Using PET-OMat-S in UPET 0.3.1, we search for the biaxial strain in the (100) plane at which the strain normal to the plane of TiTaO4 (Pmn2_1) equals -1.21 % within 0.20 %. Keep in mind that runs exist for -2, -1, +1 and +2 % only.

Our first run is at -2 %. The result is 1.69 %. The current value is too high. We know that a crystal that is stretched in a plane usually gets thinner across it. That points to +1 % as the next setting, and it gives -0.76 %.

A straight line through the last two runs reaches the target at about +1.6 %. The nearest available setting is +2 %, which gives -1.34 %. This lies within the tolerance of the target, so no further runs are needed.